## On the share of Ca replaced by Cd required for a given Grüneisen parameter of CaF2 (fluorite)

For CaF2 (fluorite), the share of Ca replaced by Cd is sought at which the Grüneisen parameter comes to 1.95, within 0.01. Each run is a calculation with PET-OMAD-S in UPET. The set of settings at which calculations were possible is limited to 0, 25, 50, 75 and 100 %.

The first calculation, at 100 %, gives 2.00. A value that is too high at an extreme setting leaves only one direction open. Accordingly, 75 % was examined next, and it gave 1.95. This value meets the target of 1.95 within the tolerance, so no further runs are required.